Finding the pressure that gives KLaZr2O6 (Pmm2) the wanted volume per atom

Here the target is a volume per atom of 13.754 Å³ for KLaZr2O6 (Pmm2), within 0.030 Å³, and the quantity we vary is the pressure. Calculations are done with PBEsol in GPAW 26.7.0. Keep in mind that calculations are available only at 0, 2, 4, 6 and 8 GPa, so the answer has to be one of these settings.

We start at 0 GPa and obtain 13.943 Å³.

So far the result is too high. Recall that pressure lowers the volume per atom. Following that, we try 2 GPa next and obtain 13.756 Å³.

This meets the target of 13.754 Å³ within the tolerance, so no further runs are needed.